### Matching a prescribed minimum direct gap within a set of crystals of space group I-43m

To find which of 13 crystals of space group I-43m reaches a minimum direct gap of 3.0 eV within 0.1 eV, the candidates are calculated one by one with PBEsol in VASP. Listed in the following table is the volume per atom of each candidate, as obtained in earlier calculations.

```
candidate  volume per atom (Å³)
K3SbO4                   18.516
Na3SbO3                  15.236
K3SbTe4                  37.053
Li3TaO4                   9.260
Na3SbSe4                 25.307
Na3AsS4                  21.320
NbTl3Se4                 29.535
Li3SbO3                  11.209
Na3SbS4                  22.381
Na3PSe4                  23.685
TaTl3S4                  27.385
Na3SbO4                  13.527
K3SbS4                   28.201
```

As earlier results for crystals of space group I-43m show, those with a larger volume per atom tend to have a smaller minimum direct gap, which serves as a guide in choosing candidates. First, Na3PSe4 is calculated, giving a minimum direct gap of 1.0 eV. With the value too low, Li3TaO4 follows, having a smaller volume per atom of 9.260 Å³. It gives 4.4 eV. Linear estimation from the last two results gives a volume per atom of about 15.200 Å³. Of the remaining crystals, Na3SbO3, at 15.236 Å³, lies nearest, and it yields 3.1 eV. Since the result is close enough to the target of 3.0 eV, this is the crystal sought, found after three runs.